Screening of crystals that contain platinum for a target maximum zone-centre phonon frequency without LO shift

The maximum zone-centre phonon frequency without LO shift of 11 crystals that contain platinum is computed candidate by candidate at the optB88-vdW level in CP2K until a value of 645.2 cm⁻¹ within 7.0 cm⁻¹ is obtained.

The following table lists the candidates together with their mean nearest-neighbour distance, taken from earlier calculations.

| candidate | structure | mean nearest-neighbour distance (Å) |
|---|---|---|
| Al2NiPt | P4/mmm | 2.56 |
| PtSe2 | CdI2 type | 2.56 |
| Pt2TeSe2S | P3m1 | 2.56 |
| Pt2BrN | P-4m2 | 2.20 |
| HfPtSe2S2 | Pm | 2.50 |
| PtSnS4 | P-3m1 | 2.52 |
| PdPtSi2 | P2_1/m | 2.45 |
| HfPtS4 | P2/m | 2.47 |
| PtSnS4 | C2/m | 2.46 |
| YPtSb | half-Heusler | 2.88 |
| TiAlPt2 | P4/mmm | 2.69 |

Among crystals that contain platinum, a lower maximum zone-centre phonon frequency without LO shift has mostly been found together with a larger mean nearest-neighbour distance in earlier work. The selection is guided accordingly.

1. A value of 378.6 cm⁻¹ is obtained for PdPtSi2, the first candidate.
2. A smaller mean nearest-neighbour distance is sought next because the value is too low, and Pt2BrN, with a mean nearest-neighbour distance of 2.20 Å, gives 644.4 cm⁻¹.

With this value, the target of 645.2 cm⁻¹ is reached, and this crystal was taken as the answer after two runs.